One of 12 crystals of space group P-4m2 with an effective electron mass of 0.09 mₑ, within a tolerance of 0.02 mₑ, is sought. The candidates are calculated in turn with PBE, using GPAW. Prior to these calculations, the structures had been relaxed with PBEsol.

Values of the band gap are available from earlier calculations for all candidates and are summarised in the following table.

```
candidate     band gap (eV)
YGaN2                   0.4
ScAlP2                  1.0
ScAlN2                  2.1
Zn2TeS                  1.0
Mg2TeS                  1.7
HfSnO4                  2.0
MgCdO2                  1.1
ScAlAs2                 0.9
MgHgS2                  1.1
Cd2TeS                  0.6
Rb2Ge2Br3Cl3            0.4
AlInP2                  1.6
```

For crystals of space group P-4m2, a larger band gap has mostly been found to go with a larger effective electron mass in earlier results, and the choice of the next candidate is guided accordingly.

The search begins with MgCdO2, and its effective electron mass is found to be 0.22 mₑ. To lower the result, a crystal with a smaller band gap is required, and Cd2TeS, with 0.6 eV, is selected. It gives 0.08 mₑ. This crystal is therefore the one that was sought, and the search ends.